**Dependence of the volume per atom of AlIn3AsP3 (Aem2) on strain along [010] under uniaxial stress**

For AlIn3AsP3 (Aem2), the strain along [010] under uniaxial stress is sought at which the volume per atom comes to 24.523 Å³, with a tolerance of 0.010 Å³. The runs are PBEsol calculations performed in GPAW 26.7.0. Only the settings -1, -0.5, 0, +0.5 and +1 % are accessible to the calculations.

The initial run is made at 0 % and yields 24.577 Å³. The current value is too high. It is known that stretching a crystal usually gives it more volume. The search therefore moves to -1 %, which yields 24.466 Å³.

The straight line through the two most recent results meets the target at roughly -0.49 %. At -0.5 %, the nearest setting that can be used, the calculation gives 24.522 Å³. Since this is within the tolerance, the search terminates here, having required three runs.